# Search over biaxial strain in the (100) plane for a chosen mean nearest-neighbour distance of SnPb2Te2Se (Cm)

The target is a mean nearest-neighbour distance of 3.045 Å for SnPb2Te2Se (Cm), with a tolerance of 0.001 Å. The setting varied is the biaxial strain in the (100) plane. Each run uses r2SCAN in VASP. Calculations are available only at -2.25, -1.5, -0.75 and 0 %.

A first calculation at 0 % yields 3.036 Å. A value that is too low came from the first run. That run used a setting at the end of the range. The remaining candidates all lie on one side. -1.5 % comes next. The result is 3.046 Å. This value is close enough to the target. The search is complete. By interpolation, the setting for exactly 3.045 Å is about -1.350 %.